Among 8 crystals of space group P-6, we looked for one with a formation energy of −0.813 eV/atom, within 0.030 eV/atom. The formation energy was calculated with r2SCAN+rVV10 in VASP, candidate by candidate.

Each candidate had a volume per atom from previous calculations. These values are listed below.

\begin{tabular}{lr}
\hline
candidate & volume per atom (Å³) \\
\hline
Ta2VP3 & 16.8 \\
TaCrC2 & 10.5 \\
Ta2VN3 & 10.7 \\
Ta2VC3 & 11.1 \\
Y3Al3NiPd2 & 19.2 \\
Ta3V2CrC6 & 10.8 \\
TaVC2 & 10.9 \\
Y3Al3Ni2Pd & 18.5 \\
\hline
\end{tabular}

For crystals of space group P-6, earlier data linked volume per atom and formation energy. A larger volume per atom mostly came with a lower formation energy. That guided which candidate we tried.

The first candidate was Ta2VC3. Its formation energy came out as −0.116 eV/atom. The result was above the target. We chose Ta2VP3, whose volume per atom was larger at 16.8 Å³. It gave −0.373 eV/atom. Above the target. A crystal with a larger volume per atom was needed. We took Y3Al3NiPd2 (19.2 Å³), which gave −0.798 eV/atom. The crystal matched the target. We stopped here.